# SrAl4 (I4/mmm): minimum optical phonon frequency against biaxial strain in the (100) plane

Problem: find the biaxial strain in the (100) plane at which the minimum optical phonon frequency of SrAl4 (I4/mmm) reaches 59 cm⁻¹ within 1 cm⁻¹. The minimum optical phonon frequency is calculated with r2SCAN in VASP 6.6.1. The set of permitted settings is restricted to -0.8, 0, +0.8 and +1.6 %.

At 0 % the calculation yields 64 cm⁻¹. Too high. With one point the direction is undetermined, so the next run is at +0.8 %: 69 cm⁻¹.

A straight line through the two most recent runs puts the target at roughly -0.80 %. The next run uses -0.8 %, the closest possible setting, and yields 59 cm⁻¹. The deviation from 59 cm⁻¹ is within the tolerance. The search is complete after three runs.